## A computational search of crystals that contain gallium for a specified formation energy

We search 11 crystals that contain gallium for one with a formation energy of −0.2917 eV/atom to within 0.0300 eV/atom, computing each candidate in turn with PBEsol in VASP 6.6.1. For each candidate, the volume per atom is known from earlier calculations and is listed below.

| candidate | structure | volume per atom (Å³) |
|---|---|---|
| GaInHgS4 | P2 | 23.73 |
| Ga4SbAs3 | Pmm2 | 24.08 |
| GaAlN2 | P-6m2 | 10.48 |
| Al4GaSb5 | R3m | 29.19 |
| CrGa4 | Immm | 16.60 |
| Ga2InBiN2 | P3m1 | 18.17 |
| AlGa2InSb4 | P3m1 | 30.27 |
| ScGaBN3 | Cm | 10.13 |
| Sc4GaInBi2N8 | Cmmm | 12.54 |
| ZrGa2Fe2 | I4/mmm | 14.75 |
| GaCoCuSb | Pmc2_1 | 15.14 |

For crystals that contain gallium, a higher formation energy has mostly been found together with a larger volume per atom, and the selection relies on this.

First, Sc4GaInBi2N8 is calculated, yielding −0.6955 eV/atom. The value is too low. Next comes Ga2InBiN2, with a larger volume per atom of 18.17 Å³, giving −0.0572 eV/atom. A straight line through the last two results puts the target at a volume per atom of about 16.10 Å³. Of the remaining candidates, CrGa4 comes nearest (16.60 Å³) and gives 0.1423 eV/atom. Contrary to the expected trend, CrGa4 moves the result away from the target. The volume per atom is clearly not the whole story. Since the value lies above the target, we choose ZrGa2Fe2, a crystal with a smaller volume per atom (14.75 Å³). It returns −0.2929 eV/atom. With the target of −0.2917 eV/atom met, this crystal is the one sought, found after four runs.